## Tuning the in-plane stress of Li4NCl (R-3m) by biaxial strain in the (0001) plane

The aim was to find the biaxial strain in the (0001) plane at which Li4NCl (R-3m) attained an in-plane stress of 0.57 GPa within 0.10 GPa. Calculations were performed with LDA in GPAW 26.7.0. Only the settings -1, -0.5, +0.5 and +1 % were available for the calculations.

The first run, at −1 %, gave −1.34 GPa. It is known that more stretching needs more tensile stress. As the current value was too low, +0.5 % was tried next and yielded 0.63 GPa. With this value within the tolerance, the search ended. From interpolation between the runs, the exact target of 0.57 GPa was estimated at about +0.454 %.